This search runs through 12 crystals of space group P3_121 one at a time, calculating the mean nearest-neighbour distance with PBEsol in VASP 6.6.1, until one gives 1.590 Å within 0.040 Å. Candidates, with their mean atomic mass as already known:

```
candidate	mean atomic mass (u)
MgF2	21
ZnF2	34
SrLi2SiO4	24
AlNO4	17
BaHgO2	92
AlPO4	20
BeF2	16
GeSe2	77
BeCl2	27
TiO2	27
BPO4	18
Te	128
```

The choice of the next candidate follows a trend from earlier results for crystals of space group P3_121: where the mean atomic mass is higher, the mean nearest-neighbour distance is mostly larger as well.

For Te, the first candidate, the mean nearest-neighbour distance is 2.911 Å.

The result exceeds the target. Next comes BeF2, whose mean atomic mass is lower at 16 u. Result: 1.552 Å.

This matches 1.590 Å within the tolerance. The search ends here.